## Searching crystals of four elements for a target effective hole mass

One candidate at a time, PBE calculations in CP2K give the effective hole mass of 10 crystals of four elements, until one reaches 1.96 mₑ within 0.07 mₑ. Each crystal structure had been relaxed with r2SCAN beforehand. Previous calculations supply the following values of minimum direct gap:

\begin{tabular}{lrr}
\hline
candidate & structure & minimum direct gap (eV) \\
\hline
YGaBN3 & P3m1 & 1.7 \\
ZrIn2PbO6 & R32 & 2.1 \\
NaLaHf2O6 & I-42m & 4.1 \\
Si2GeSnO8 & P3m1 & 3.0 \\
Ba2TiSnO6 & Fm-3m & 2.9 \\
Mg2GeSnO6 & Cc & 2.4 \\
ScHf2TaO8 & I-4 & 4.1 \\
KAlSiO4 & P6\_3 & 4.8 \\
TiSnPb2O6 & P4/mmm & 1.7 \\
AlGaIn4N6 & Cm & 0.5 \\
\hline
\end{tabular}

Previous work on crystals of four elements shows that their minimum direct gaps and effective hole masses mostly increase together, which guides the selection.

For ScHf2TaO8, calculated first, the result is 1.70 mₑ. Since the value falls short of the target, KAlSiO4 follows, with a larger minimum direct gap of 4.8 eV. It yields 1.96 mₑ. With a value this close to the target of 1.96 mₑ, this crystal is the answer, found after two runs.